**Tuning the volume per atom of WSi2 (Fddd) by pressure**

Calculations with PBEsol, done in the unnamed code, are used to find the pressure at which the volume per atom of WSi2 (Fddd) comes to 13.35 Å³, within a tolerance of 0.01 Å³. For reference, the available settings are -2, -1, 0, 0.3, 0.7, 1.5, 3, 5, 7.5 and 10 GPa, and no others.

The first run, at 0 GPa, gives 13.33 Å³.

The value so far is too low. Since pressure lowers the volume per atom, the next run moves to -1 GPa, which gives 13.39 Å³. Neither -1 GPa nor 0 GPa gives a result within the tolerance, although the target of 13.35 Å³ lies between them and they are neighbours. The closer of the two is 0 GPa, at 13.33 Å³. Linear interpolation puts the target at about -0.33 GPa.